**Screening crystals that contain tantalum by formation energy**

The task: find, among 13 crystals that contain tantalum, a crystal whose formation energy is -0.470 eV/atom, within 0.090 eV/atom. Each candidate gets its own PBE calculation in SIESTA 5.4.2. The table lists the volume per atom of every candidate, taken from earlier calculations.

| candidate | volume per atom (Å³) |
|---|---|
| TaRuN2 (P-6m2) | 10.764 |
| ScTi6Ta (P-6m2) | 18.149 |
| Ti4TaC5 (R-3m) | 10.437 |
| Ta3Ni (Cu3Au type) | 16.514 |
| TaNbW12 (Cmmm) | 16.476 |
| TaNiSi (half-Heusler) | 15.236 |
| NaTaO3 (cubic perovskite) | 12.573 |
| TaC (rock salt) | 11.255 |
| Hf2TiTaSi4 (Pmmm) | 16.544 |
| NaTaSO2 (P4/mmm) | 15.577 |
| TaRu3 (R-3m) | 14.875 |
| TaCd2BiO6 (R-3) | 14.189 |
| Ta2NbCrP4 (Pmm2) | 15.196 |

For crystals that contain tantalum, earlier results link a larger volume per atom to a higher formation energy in most cases. We let this steer the search. We begin the search with NaTaO3 and obtain -2.776 eV/atom. The result falls short, so we pick ScTi6Ta, whose volume per atom is larger at 18.149 Å³. We obtain 0.055 eV/atom. Linear estimate: a volume per atom of about 17.115 Å³. Among the remaining crystals, Hf2TiTaSi4 (16.544 Å³) comes nearest, and its result is -0.412 eV/atom. This is the crystal we are looking for, so the search stops here.